# Finding the biaxial strain in the (0001) plane that sets the density of WN (P6_3/mmc)

Worked exercise: using PET-OMat-S in UPET 0.3.1, determine the biaxial strain in the (0001) plane for which the density of WN (P6_3/mmc) equals 16.67 g/cm³ to within 0.06 g/cm³. It should be borne in mind that the computations are limited to -4.5, -3, -1.5 and 0 %.

At 0 % the calculation gives 15.95 g/cm³. Our value is too low at this stage. Since stretching a crystal usually lowers its density, the next setting to try is -3 %, and it gives 16.67 g/cm³. This meets the target of 16.67 g/cm³ within the tolerance, and the search ends after two runs.